## Finding the biaxial strain in the (001) plane that gives Ba2TiSnO6 (P4/mmm) a chosen volume per atom

In this search, the setting that changes is the biaxial strain in the (001) plane, and the goal is a volume per atom of 13.8 Å³ for Ba2TiSnO6 (P4/mmm), within 0.1 Å³. All runs use PBEsol in GPAW. The calculations can only be carried out at a fixed set of settings, namely 0, +0.8, +1.6 and +2.4 %.

At 0 %, the starting point, the result is 13.3 Å³. It is known that stretching a crystal usually gives it more volume. Because the result obtained so far is too low, the next run uses +0.8 %, and it yields 13.5 Å³. That was a move in the right direction, though it fell short. Going further, to +2.4 %, gives 13.8 Å³. The value now falls within the accepted range around the target, so the search is complete after three runs.